Among 13 films with (110) faces, a crystal with an electron affinity of 3.333 eV, within 0.080 eV, was sought. Candidates were calculated one after another using PBE in GPAW. The following values of mean nearest-neighbour distance, one per candidate, came from earlier calculations.

| candidate | crystal structure | film | mean nearest-neighbour distance (Å) |
|---|---|---|---|
| BeSiN2(110) | I-42d | 7.2 Å | 1.707 |
| ZrCoBi(110) | half-Heusler | 4.4 Å | 2.444 |
| MgTe(110) | zinc blende | 6.9 Å | 2.761 |
| BaSrO2(110) | P4/mmm | 10.9 Å | 2.562 |
| Ga5Bi2Sb3(110) | – | 11 Å, Bi at the surface | 2.685 |
| Si3GeC2(110) | C222_1 | 4.6 Å | 1.921 |
| InN(110) | zinc blende | 3.6 Å | 2.066 |
| YPtBi(110) | half-Heusler | 11.9 Å | 2.839 |
| SrCa2BiP(110) | – | 9 Å, Bi at the surface | 2.928 |
| RbKAu2(110) | Heusler | 8.7 Å | 3.503 |
| BN(110) | zinc blende | 11.5 Å | 1.534 |
| NaBr(110) | rock salt | 8.5 Å | 2.886 |
| Al5Sb2As3(110) | – | 10 Å, Sb at the surface | 2.489 |

Earlier results for films with (110) faces showed that those with a larger mean nearest-neighbour distance mostly had a smaller electron affinity. This guided the choice of candidates.

Starting with BN(110), the result was 4.187 eV. The value was too high. The search moved to a larger mean nearest-neighbour distance with InN(110) (2.066 Å), which gave 4.291 eV. InN(110) went against the expected trend, moving the result away from the target. Since mean nearest-neighbour distance did not account for this alone, the search continued. Being too high, the value called for a crystal with a larger mean nearest-neighbour distance. Ga5Bi2Sb3(110), at 2.685 Å, was chosen and gave 3.797 eV. The result was above the target, so the next candidate had a larger mean nearest-neighbour distance. This was SrCa2BiP(110) (2.928 Å), which gave 3.372 eV. SrCa2BiP(110) reached the target of 3.333 eV with a result of 3.372 eV.